### Li8HfO6 (R-3): setting the band gap by biaxial strain in the (0001) plane

For Li8HfO6 (R-3), the band gap depends on biaxial strain in the (0001) plane. Which value gives 9.02 eV, within 0.01 eV? GLLB-SC calculations in GPAW 26.7.0 decide. The geometry was not relaxed here. That step used PBEsol beforehand. We may pick from -1.5, 0, +1.5 and +3 %. No other setting can be run.

First try: 0 %. This gives 8.99 eV.

That is too low. One run does not show which way to go. So a second run follows at +3 %. It gives 8.78 eV.

This step made things worse. A run on the other side, at -1.5 %, gives 9.02 eV.

It meets the tolerance. In total the search took three runs.